The question is at which thickness of a film with (001) faces the electron affinity of MgZnO2 (I4_1/amd) reaches 3.25 eV, within 0.01 eV. Calculations with PBEsol in VASP answer it. Only the settings 4.3, 6.4, 8.5 and 10.6 Å are available for runs.

Run one is at 8.5 Å. It gives 3.19 eV.

The value is too low. One run gives no direction. The second run, at 6.4 Å, yields 3.24 eV.

The target is met at 6.4 Å. The value there is 3.24 eV. The search used two runs.